**Screening films that contain nitrogen for a target band gap**

We look for a crystal among 15 films that contain nitrogen whose band gap is 2.0 eV, to within 0.1 eV. Each candidate is calculated in turn with PBEsol, using GPAW 26.7.0.

The following table lists the mean nearest-neighbour distance of each candidate, taken from earlier calculations.

| candidate | crystal structure | film | mean nearest-neighbour distance (Å) |
|---|---|---|---|
| TiSiN2O(010) | Cc | 5.8 Å | 1.695 |
| AlN(110) | zinc blende | 6.2 Å | 1.830 |
| ScN(110) | – | 10 Å, Sc at the surface | 2.108 |
| GeSnN2(010) | Ima2 | 11.5 Å | 1.930 |
| MgGeN2(11-20) | R-3m | 8.9 Å | 1.995 |
| BN(10-10) | wurtzite | 4.4 Å | 1.417 |
| Na3N(11-20) | P6/mmm | 8.9 Å | 2.366 |
| InN(110) | zinc blende | 5.3 Å | 2.085 |
| Al3AsPN(11-20) | P3m1 | 7.3 Å | 2.113 |
| Ti2CN(010) | Pmmn | 6.4 Å | 2.075 |
| Ti2N(001) | I4_1/amd | 6.6 Å | 2.037 |
| NaGeNO(100) | Pca2_1 | 11.2 Å | 1.894 |
| ZnSiN2(11-20) | R-3m | 7.1 Å | 1.904 |
| Zr4PN3(10-10) | – | 11 Å, P at the surface | 2.313 |
| AlBN2(010) | Pmc2_1 | 20.1 Å | 1.657 |

Earlier results for films that contain nitrogen show that those with a larger mean nearest-neighbour distance mostly have a smaller band gap. This guides the choice of the next candidate.

Starting with BN(10-10), we obtain a band gap of 4.6 eV. To bring the value down, we go to a larger mean nearest-neighbour distance. The candidate ZnSiN2(11-20), at 1.904 Å, gives 0.2 eV. A straight line through the last two results places the target at a mean nearest-neighbour distance of about 1.705 Å. The closest remaining candidate is TiSiN2O(010) (1.695 Å), which gives 2.0 eV. The search is complete after three runs, with this crystal as the result.